### A screen of crystals of space group I-4m2 for a chosen volume per atom

The task is to find, among 13 crystals of space group I-4m2, a crystal with a volume per atom of 20.72 Å³ within 0.70 Å³. We calculate one candidate after another with LDA, using CP2K.

The following table gives the mean atomic mass for each candidate, which is known before the search.

| candidate | mean atomic mass (u) |
|---|---|
| Sc2GeTe2Se2 | 82.2 |
| SnBiSbTe4 | 137.1 |
| Y2AsPO8 | 34.3 |
| YScP2O8 | 27.0 |
| SnBiSbS4 | 82.5 |
| Al2InN3 | 35.1 |
| InSi | 71.5 |
| Ga3AsN2 | 52.0 |
| AlIn2Sb2N | 85.7 |
| SnBiSbSe4 | 109.3 |
| Ga2GeTe4 | 103.2 |
| AlB2As3 | 45.6 |
| AlGa2Sb3 | 88.6 |

Among crystals of space group I-4m2, a higher mean atomic mass mostly goes with a larger volume per atom, according to earlier results. This guides which candidate I pick next.

We begin the search with SnBiSbSe4. Its volume per atom comes out as 27.43 Å³. Since the last value is too high, the next candidate is SnBiSbS4, with a lower mean atomic mass of 82.5 u. We obtain 24.46 Å³. From a linear estimate based on the last two results, we expect the target near a mean atomic mass of 48.8 u. The nearest remaining candidate is AlB2As3, at 45.6 u, which yields 15.99 Å³. Drawing a straight line through the last two points, we find the target at a mean atomic mass of roughly 66.2 u. We choose InSi, whose mean atomic mass of 71.5 u lies closest, and obtain 20.27 Å³. The search stops here, after four runs, because this crystal meets the target closely enough.